Crystals of space group R-3m: selection by Fermi velocity

The task is to find which of 11 crystals of space group R-3m has a Fermi velocity of 2.87 ×10⁵ m/s, within 0.10 ×10⁵ m/s. Single-candidate runs with optB86b-vdW in VASP are used. All structures had been relaxed with PBEsol before these calculations.

For all candidates the mean atomic mass is available in advance, as listed below.

| candidate | mean atomic mass (u) |
|---|---|
| Nb2SiC | 56.5 |
| Ta2SiC | 100.5 |
| FeNi3 | 58.0 |
| TiCrC2 | 31.0 |
| LaPd2Si | 95.0 |
| Cd2TeSe | 107.8 |
| FePd3 | 93.8 |
| NaNiO2 | 28.4 |
| FePt3 | 160.3 |
| NiRh | 80.8 |
| FeCo3 | 58.2 |

For crystals of space group R-3m, earlier results indicate that the Fermi velocity is mostly higher when the mean atomic mass is higher. This is used to select candidates. The search begins with Nb2SiC, for which the calculated Fermi velocity is 4.89 ×10⁵ m/s. The result is too high. NaNiO2, with a lower mean atomic mass of 28.4 u, follows and gives 1.35 ×10⁵ m/s. A straight line through the previous two results gives a mean atomic mass of about 40.5 u for the target. Next is TiCrC2 (31.0 u), the nearest remaining, with 2.82 ×10⁵ m/s. This meets the target within the tolerance, and the search among the crystals ends here.